This page tracks a search among 11 crystals that contain indium. The goal is a bulk modulus of 62.9 GPa, give or take 6.0 GPa. Candidates are calculated one by one with r2SCAN in the unnamed code. Earlier calculations give the volume per atom of each candidate. The table below lists them.

| candidate | structure | volume per atom (Å³) |
|---|---|---|
| In2AsP | R-3m | 21.8 |
| InAlSb2 | P3m1 | 32.2 |
| Sc2InN3 | Immm | 11.8 |
| InPt3 | Cu3Au type | 16.2 |
| In2Cd | antifluorite | 27.0 |
| InN | wurtzite | 15.6 |
| Y4In3Cu | Im-3m | 25.4 |
| Ga2InAs3 | P6_3mc | 24.6 |
| AlGa2In3P6 | P31m | 23.0 |
| GaIn3N4 | P3m1 | 14.5 |
| In3BAs2P2 | R3m | 23.5 |

The choice is guided by earlier results for crystals that contain indium. They show that a larger volume per atom mostly comes with a lower bulk modulus.

1. For InAlSb2, the first candidate, we get 49.2 GPa.
2. The value falls short. In2Cd has a smaller volume per atom, namely 27.0 Å³. We calculate it and get 41.2 GPa.
3. The result for In2Cd does not follow the trend. The volume per atom is not the only thing that counts. Since the value is too low, we look for a smaller volume per atom. Y4In3Cu has 25.4 Å³. It gives 65.7 GPa.

This is the crystal the search was after. It took three runs to find it.